# Finding the thickness of a film with (11-20) faces that gives WSiC2 (R3m) a target mean nearest-neighbour distance

For WSiC2 (R3m), we search for the thickness of a film with (11-20) faces that gives a mean nearest-neighbour distance of 1.884 Å within 0.001 Å, using PBE in VASP. The data set contains runs at 4.7, 6.2, 7.8 and 9.3 Å only.

The search begins at 7.8 Å, which gives 1.897 Å. The result exceeds the target. To learn which way to move, we add a run at 6.2 Å and get 1.884 Å. The target, 1.884 Å, is reached within the tolerance, and the search stops.